Among 12 crystals of space group Cmmm, one with a phonon-limited resistivity at 300 K of 10.2 μΩ cm, within 0.5 μΩ cm, was sought. The phonon-limited resistivity at 300 K was calculated for one candidate at a time with the unnamed code at the PBEsol level.

Values of Drude plasma energy from earlier calculations are collected below for all candidates.

```
candidate  Drude plasma energy (eV)
TaWSi2Ge2                     4.380
Pt3Rh                         7.953
TaNbMo2                       7.727
TaW                           7.937
TaWMo4                        7.085
Nb3Ag                         5.690
Co2WMo                        6.462
Al3PtRu2                      5.090
VWSi4                         3.772
V5In                          3.331
HfTaMo4                       6.580
NbWMo2                        7.301
```

For crystals of space group Cmmm, it was found earlier that the phonon-limited resistivity at 300 K is mostly lower where the Drude plasma energy is higher. This trend is used in selecting candidates. The search was started with HfTaMo4. Its phonon-limited resistivity at 300 K was found to be 5.4 μΩ cm. Since the last result was too low, a candidate with a lower Drude plasma energy was taken. For Nb3Ag (5.690 eV), 17.1 μΩ cm was obtained. A linear estimate from the last two results indicated a Drude plasma energy of about 6.215 eV. The nearest remaining candidate, Co2WMo (6.462 eV), yielded 7.2 μΩ cm. The search was stopped after three runs. As follows from the results collected and the rule applied, the wanted crystal should have a Drude plasma energy between 5.690 eV and 6.462 eV. No candidate in this interval remains to be tried. Of the values obtained, 7.2 μΩ cm for Co2WMo came closest to 10.2 μΩ cm.